**Selecting crystals of space group Pnma by their formation energy: a worked example**

This search goes through 13 crystals of space group Pnma to find one with a formation energy of -0.42 eV/atom, within 0.09 eV/atom. Candidates are calculated one by one with PBE, using VASP 6.6.1.

The following table gives the mean nearest-neighbour distance of the candidates, taken from earlier calculations.

```
candidate  mean nearest-neighbour distance (Å)
Sr2Si                                   3.2085
HfTaSi                                  2.6515
YHO2                                    1.4997
WP                                      2.4717
RuSi                                    2.4533
AlHO2                                   1.3854
CdSnO3                                  2.1335
TiSO5                                   1.5682
PtSi                                    2.4373
LuInO3                                  2.1479
NaSbO3                                  2.0714
GaInO3                                  2.0433
MoP                                     2.4633
```

To decide which candidate to try, we use what is known about crystals of space group Pnma. Earlier results show that those with a larger mean nearest-neighbour distance mostly have a higher formation energy.

First, AlHO2 is calculated. The result is a formation energy of -2.30 eV/atom.

Too low. Following the rule of thumb, we pick WP, with a larger mean nearest-neighbour distance of 2.4717 Å. The result is -0.38 eV/atom.

No further crystals need to be checked, because this result is within the tolerance. This crystal is the one that was looked for.